Determination of the shear strain between [1-100] and [11-20] at which GaIn2P3 (P3m1) reaches a specified band gap

The aim is to determine the shear strain between [1-100] and [11-20] for which GaIn2P3 (P3m1) attains a band gap of 0.416 eV, within a tolerance of 0.006 eV. The calculations are carried out in VASP with PBEsol. Calculations are available only at the following settings: 0, +1.2, +2.4 and +3.6 %.

The search begins at 0 %, where the result is 0.535 eV. At the extreme setting used first, the value was too high. This leaves only the settings on one side to be tried. The run at +1.2 % gives 0.499 eV. The straight line defined by the last two runs meets the target at approximately +4.0 %. The next run is therefore made at +3.6 %, the nearest available setting, giving 0.415 eV. With this result inside the tolerance, the search is complete after three runs.

For reference, all runs are summarised below in chronological order.

```
strain (%)  band gap (eV)
0                   0.535
1.2                 0.499
3.6                 0.415
```